We searched 8 crystals that contain silver for a crystal whose minimum optical phonon frequency equals 101.83 cm⁻¹ to within 3.00 cm⁻¹, calculating one candidate at a time with PBE in the unnamed plane-wave code. Values of the volume per atom from earlier calculations are given for all candidates in the table that follows.

| candidate | structure | volume per atom (Å³) |
|---|---|---|
| Ag3Br2F | P-3m1 | 21.142 |
| NaAgO | P-42m | 19.674 |
| FeAgC2O6 | R-3 | 11.280 |
| CaLa2CdAg4 | P4/mmm | 25.335 |
| ScAg2 | I4/mmm | 19.024 |
| Ag4GeCS6 | Cm | 24.254 |
| Ni2AgAu | C2/m | 14.534 |
| Li4CuAgSb2 | R3m | 17.167 |

Earlier results for crystals that contain silver showed that those with a larger volume per atom mostly had a lower minimum optical phonon frequency. This guided the choice of candidates. The first candidate was Ag4GeCS6, for which the minimum optical phonon frequency came out as 20.68 cm⁻¹. As the last result was too low, the search moved to a smaller volume per atom and took Ni2AgAu (14.534 Å³), giving 103.33 cm⁻¹. This crystal was therefore the one sought, and the search ended.